Goal: a volume per atom of 11.684 Å³ for Zr2Hf2CN3 (P3m1), within 0.010 Å³, by choice of pressure. The runs are done with PBEsol in Quantum ESPRESSO 7.5. Only the settings 0, 1.5, 3 and 4.5 GPa are available for runs.

A first run at 0 GPa returns 11.823 Å³. It is known that pressure lowers the volume per atom. The value so far is too high, so the next run uses 3 GPa, with a result of 11.690 Å³. The deviation from the target of 11.684 Å³ is within the tolerance, so no further runs are needed.